Which of 11 crystals that contain nitrogen has an extinction coefficient at 193 nm of 1.29, within 0.05? Candidates are calculated one after another with PBEsol in VASP 6.6.1. The band gap of each candidate is known from earlier calculations and is listed below.

| candidate | structure | band gap (eV) |
|---|---|---|
| Zr2HfTiN2 | Amm2 | 0.00 |
| Zr2TiMoN2 | Amm2 | 0.00 |
| ZnSiN2 | Pna2_1 | 3.40 |
| LuYN2 | P-3m1 | 0.00 |
| Al3B3SbP2N3 | P31m | 0.51 |
| Zr2TiTaN2 | Amm2 | 0.00 |
| ZrN | rock salt | 0.00 |
| ScB3N4 | P-43m | 2.78 |
| GaN | zinc blende | 1.73 |
| ZrVN2 | P4/mmm | 0.00 |
| Si3Sn3N8 | Pm | 1.42 |

Among crystals that contain nitrogen, a larger band gap has mostly been found together with a lower extinction coefficient at 193 nm in earlier calculations, and the search is guided accordingly. An extinction coefficient at 193 nm of 0.99 is obtained for ScB3N4, the first candidate. The result is too low. GaN, whose band gap is smaller at 1.73 eV, follows and gives 1.33. This matches 1.29 within the tolerance, so the search is concluded with this crystal.